Which of 10 crystals of three elements has an elastic constant C33 of 75.5 GPa, within 10.0 GPa? The elastic constant C33 is calculated with r2SCAN in GPAW, one candidate at a time. The table below shows each candidate's mean nearest-neighbour distance, as found in earlier calculations.

```
candidate	structure	mean nearest-neighbour distance (Å)
GaBP2	P-4m2	2.1199
CdZnS2	P-4m2	2.3936
GaAlSb2	R3m	2.6579
ZrTaC2	P4/mmm	2.2780
HfZn3Ga3	R-3m	2.7560
ZnCdTe2	P-4m2	2.6999
Zn3HgTe4	P3m1	2.6654
NaAuTe	P6_3/mmc	2.9401
In2CdSe4	I-4	2.6121
TaNbSi2	P4/mmm	2.5676
```

For crystals of three elements, earlier data suggest the mean nearest-neighbour distance and the elastic constant C33 mostly move in opposite directions: a larger mean nearest-neighbour distance usually means a lower elastic constant C33. This steers the search.

The search opens with ZnCdTe2, and the result is 62.6 GPa. Below target. Next is GaAlSb2, chosen for its smaller mean nearest-neighbour distance (2.6579 Å), and it gives 112.1 GPa. That is too high, so a crystal with a larger mean nearest-neighbour distance is next: Zn3HgTe4, whose mean nearest-neighbour distance is 2.6654 Å. It gives 96.1 GPa. The search ends without a match. Based on the results so far and the rule guiding the search, the wanted crystal should have a mean nearest-neighbour distance between 2.6654 Å and 2.6999 Å, but none of the untried candidates falls in that range. The closest result was ZnCdTe2's, at 62.6 GPa. This took three runs in total.